### Finding the right pressure for a chosen band gap in Cu2O (Pn-3m)

Calculations with r2SCAN, run in VASP, are used to find the pressure that brings the band gap of Cu2O (Pn-3m) to 0.84 eV, allowing 0.01 eV either way. The choice is limited, as the calculations can be carried out only at 0, 4, 8 and 16 GPa.

We begin at 0 GPa, which yields 0.77 eV.

The search began at an extreme setting, and the result came out too low. That leaves settings on one side only. Trying 4 GPa next gives 0.84 eV. That lies within the tolerance, and no further runs are needed.